This section searches 9 crystals of two elements for a shear modulus of 61.34 GPa, within 6.00 GPa. Each candidate is calculated in turn with r2SCAN in VASP 6.6.1.

The table shows the volume per atom for each candidate. These values were obtained in earlier calculations.

```
candidate         volume per atom (Å³)
CoAs (Pnma)                      13.09
MoO3 (ReO3 type)                 13.60
GeO2 (P3_221)                    13.59
TaSi2 (P6_222)                   14.43
WN (WC type)                     10.16
PtSi (wurtzite)                  19.29
Nb2O5 (Pmmn)                     14.01
Si7Sn (P-4m2)                    21.70
Mg3Bi2 (P-3m1)                   27.76
```

Within crystals of two elements, the shear modulus is mostly lower where the volume per atom is larger. This rule from earlier results directs the search. CoAs is calculated first. It gives 90.88 GPa. The value is above the target. The next candidate should have a larger volume per atom. Nb2O5 has 14.01 Å³, and it gives 56.73 GPa. The result for Nb2O5 is 56.73 GPa. This meets the target.